# A target elastic constant C12 among crystals that contain arsenic

Among 11 crystals that contain arsenic, we look for one with an elastic constant C12 of 29.1 GPa ± 1.0 GPa. Candidates are calculated one by one with PET-MAD-S 1.6 in UPET. The table lists the mean nearest-neighbour distance of each candidate, taken from earlier calculations.

```
candidate   structure  mean nearest-neighbour distance (Å)
B5SbAsP3          R3m                                2.003
Al8Bi4AsP3        R3m                                2.489
AlGa4InAs6       P3m1                                2.472
RbMg2AsS        I-4m2                                2.594
Ga5SbAsP3         R3m                                2.400
Ga2SbAs           R3m                                2.509
In5Sb4As          R3m                                2.769
Al5SbAsP3         R3m                                2.415
K4CdAs2          R-3m                                2.994
MgAl2As2         R-3m                                2.567
Zn6AsP3          R-3m                                2.452
```

Among crystals that contain arsenic, a larger mean nearest-neighbour distance has mostly gone with a lower elastic constant C12 in earlier results, and the search uses this.

The search starts with MgAl2As2, which yields 39.6 GPa. The result lies above the target. A crystal with a larger mean nearest-neighbour distance comes next, In5Sb4As (2.769 Å), and gives 30.5 GPa. To bring the value down, the next choice has a larger mean nearest-neighbour distance: K4CdAs2, with 2.994 Å, giving 10.5 GPa. The search is complete without a hit. Its guiding rule, applied to the results, places the mean nearest-neighbour distance of the wanted crystal between 2.769 Å and 2.994 Å. All untried candidates fall outside this window. The closest value, 30.5 GPa, was found for In5Sb4As.